**Search for the biaxial strain in the (0001) plane that gives MgCdSeS (P3m1) a target maximum zone-centre phonon frequency without LO shift**

The question is at which biaxial strain in the (0001) plane the maximum zone-centre phonon frequency without LO shift of MgCdSeS (P3m1) reaches 323.85 cm⁻¹, within 0.40 cm⁻¹. Calculations with PBE in VASP answer it. Runs are possible only at the following settings: -0.75, 0, +0.75 and +1.5 %.

At +1.5 %, the first run gives 315.32 cm⁻¹.

Step one took the extreme setting. The value came out too low. This leaves settings on a single side. 0 % is chosen next. The result is 320.86 cm⁻¹.

A straight line through the last two runs reaches the target at about −0.81 %. The nearest available setting is −0.75 %. It gives 323.75 cm⁻¹.

The condition is fulfilled. No further runs are needed.